### Selecting one of the crystals of space group R-3m that contain indium by its formation energy

Which of 14 crystals of space group R-3m that contain indium has a formation energy of −0.416 eV/atom, within 0.070 eV/atom? To answer this, we calculate the formation energy of one candidate after another with PET-MAD-S 1.6 in UPET. The known values of the mean atomic mass for the candidates are given in the following table.

| candidate | mean atomic mass (u) |
|---|---|
| GaInN2 | 53.14 |
| In2GeTe4 | 116.10 |
| GaInP2 | 61.62 |
| Li3In2 | 50.09 |
| GaInSb2 | 107.02 |
| Li4InAuSn2 | 72.12 |
| Sc3InN4 | 38.21 |
| Sc4InN5 | 36.47 |
| GaInBi2 | 150.63 |
| GaInAs2 | 83.60 |
| YInN2 | 57.94 |
| Sc2Al2InN5 | 32.87 |
| Y2In5N7 | 60.71 |
| YScIn2N4 | 52.44 |

The choice is guided by a tendency seen in earlier results for crystals of space group R-3m that contain indium: a higher mean atomic mass mostly goes with a higher formation energy.

Starting with GaInBi2, we obtain 0.099 eV/atom. This is too high, so a crystal with a lower mean atomic mass is taken next: In2GeTe4, with a mean atomic mass of 116.10 u. It gives −0.098 eV/atom. Joining the last two results by a straight line, we expect the target at a mean atomic mass of roughly 60.36 u. Among the candidates left, Y2In5N7 (60.71 u) is nearest, and its result is −0.547 eV/atom. A linear estimate from the last two results places the target near a mean atomic mass of 76.87 u. The closest remaining candidate is Li4InAuSn2, with 72.12 u. It yields −0.390 eV/atom. This crystal is therefore the one sought, and the search ends here.